# A search over share of Cu replaced by Au for a given lattice parameter a in Mn3Cu3Sn2 (Amm2)

At what share of Cu replaced by Au does the lattice parameter a of Mn3Cu3Sn2 (Amm2) come to 4.5050 Å, within 0.0200 Å? Calculations with PBE in VASP 6.6.1 will settle this. It is worth stating the constraint explicitly: the only settings available for runs are 0, 33.3, 66.7 and 100 %.

The first run, at 0 %, gives 4.3583 Å. The first run used a setting at one end of the available range, and its value came out too low. Only settings on one side remain, so the next run uses 33.3 %. It gives 4.4529 Å. A linear estimate from the last two runs puts the target at roughly 52 %. The nearest setting is 66.7 %, which gives 4.5035 Å. With 4.5035 Å at 66.7 %, the target is met. In total we needed three runs.